## Selecting from crystals that contain nickel by transverse speed of sound

Among 13 crystals that contain nickel, one with a transverse speed of sound of 2.34 km/s, within 0.05 km/s, is sought. Candidates are calculated one at a time with EAM in LAMMPS 22 Jul 2025.

The table lists the volume per atom of each candidate from earlier calculations.

<table>
<tr><th>candidate</th><th>structure</th><th>volume per atom (Å³)</th></tr>
<tr><td>Ni2PdPt</td><td>P4/mmm</td><td>12.80</td></tr>
<tr><td>NiPt2W</td><td>P4/mmm</td><td>14.49</td></tr>
<tr><td>NiPd</td><td>P-3m1</td><td>13.15</td></tr>
<tr><td>CoNiPt2</td><td>P2/m</td><td>12.79</td></tr>
<tr><td>CoNi2Pt3</td><td>P2/m</td><td>12.70</td></tr>
<tr><td>FeCo2Ni</td><td>P-6m2</td><td>11.15</td></tr>
<tr><td>Fe2CoNi</td><td>Cm</td><td>11.32</td></tr>
<tr><td>Co3NiCu8Ag4</td><td>P3m1</td><td>13.29</td></tr>
<tr><td>Al8Co3Ni</td><td>Pm-3m</td><td>14.87</td></tr>
<tr><td>Co2NiPd</td><td>P2_1/m</td><td>12.20</td></tr>
<tr><td>FeCoNi</td><td>Imm2</td><td>11.20</td></tr>
<tr><td>FeCoNi</td><td>Amm2</td><td>11.19</td></tr>
<tr><td>Ni7Cu</td><td>Fm-3m</td><td>11.01</td></tr>
</table>

The choice is guided by earlier results for crystals that contain nickel: where the volume per atom is larger, values of transverse speed of sound are mostly lower. First comes Co3NiCu8Ag4, which gives 1.88 km/s. Too low. Moving to a smaller volume per atom, the next candidate is Co2NiPd (12.20 Å³), which yields 2.38 km/s. Being close enough to 2.34 km/s, this crystal ends the search.